### Finding the strain along [1-100] under uniaxial stress at which Ga2BiAs (P3m1) reaches a wanted volume per atom

This search targets a volume per atom of 28.428 Å³ (within 0.020 Å³) for Ga2BiAs (P3m1), varying the strain along [1-100] under uniaxial stress. All runs use SevenNet-0 in SevenNet. Runs can be performed at -2, -1, 0, +1 and +2 %, but not at any intermediate setting.

Our first run is at 0 % and gives 28.228 Å³. The result so far is too low. Since stretching a crystal usually gives it more volume, we move to +1 %, which gives 28.326 Å³.

Drawing a straight line through the latest two points puts the target near +2.0 %. At +2 %, the closest setting, the result is 28.428 Å³. This lies within the tolerance, which completes the search.